### Strain along [1-100] under uniaxial stress required for a given volume per atom of InCuO2 (R-3m)

The aim is to find the strain along [1-100] under uniaxial stress at which the volume per atom of InCuO2 (R-3m) reaches 13.321 Å³, within 0.005 Å³. This is determined with LDA calculations in SIESTA 5.4.2. Runs are available at -1.5, -1, -0.5 and 0 % and at no intermediate or further settings.

The run at −1 % is the first and gives 13.348 Å³.

So far the result is too high. From physics, stretching a crystal usually gives it more volume. Accordingly, −1.5 % was run next, and it gave 13.318 Å³.

Since this is close enough to 13.321 Å³, the search is complete.